Searching among films with (11-20) faces for a given electron affinity

Among 9 films with (11-20) faces, one with an electron affinity of 3.533 eV, within 0.090 eV, is sought. Candidates are calculated one at a time with RPBE in SIESTA 5.4.2. Before these calculations, all structures had been relaxed with PBE. The band gap of the candidates, taken from earlier calculations, is listed below.

| candidate | crystal structure | film | band gap (eV) |
|---|---|---|---|
| Mg2ZnCdS4(11-20) | P3m1 | 10.1 Å | 2.7 |
| LaGaO3(11-20) | R-3c | 5.6 Å | 3.0 |
| YAlO3(11-20) | R-3c | 10.6 Å | 4.1 |
| MgZn4Te5(11-20) | R3m | 4.4 Å | 2.8 |
| AlB2P3(11-20) | P3m1 | 8.5 Å | 0.5 |
| Ba3SbN(11-20) | P6_3/mmc | 15.2 Å | 0.8 |
| In2SbAs(11-20) | R3m | 4.5 Å | 1.4 |
| Cd5Se4S(11-20) | R3m | 6.5 Å | 1.8 |
| AlGaPN(11-20) | P3m1 | 10.6 Å | 0.5 |

Earlier results for films with (11-20) faces show that those with a larger band gap mostly have lower values of electron affinity. This guides the choice.

The first candidate is LaGaO3(11-20), with an electron affinity of 2.500 eV.

Too low. Moving to a smaller band gap, the next candidate is Cd5Se4S(11-20) (1.8 eV), which yields 3.845 eV.

This is above the target. A candidate with a larger band gap should help, and Mg2ZnCdS4(11-20) has one, at 2.7 eV. Its result is 3.191 eV.

For a target of 3.533 eV, the search rule and the results so far narrow the band gap to between 1.8 eV and 2.7 eV. No untried candidate lies in this interval, so the search stops here. The closest result remains 3.845 eV, for Cd5Se4S(11-20).